## Screening crystals of space group C2 that contain tellurium for a given bulk modulus

Using PET-OMat-S+D3(BJ) in UPET 0.3.1, I calculate the bulk modulus of one candidate at a time, looking among 9 crystals of space group C2 that contain tellurium for a value of 40.06 GPa within 0.70 GPa. Known volumes per atom from earlier calculations, one per candidate:

```
candidate       volume per atom (Å³)
Mg6TeS5                       23.737
Zn2BeHgTe4                    28.040
Zn6TeS5                       20.750
MgZn2Cd3Hg2Te8                32.825
Mg3Zn2CdHg2Te8                32.403
Al3GaAg4Te4Se4                27.138
TeSe11                        25.740
Hg5Te3Se2                     32.807
Mg2Cd2HgTe5                   34.048
```

Among crystals of space group C2 that contain tellurium, a larger volume per atom has mostly gone with a lower bulk modulus in earlier results. This guides which candidate I try next.

Starting with Zn2BeHgTe4, I obtain 49.03 GPa. That is too high, so I turn to a crystal with a larger volume per atom: Mg3Zn2CdHg2Te8, at 32.403 Å³. It gives 40.20 GPa. This crystal meets the target, which ends the search after two runs.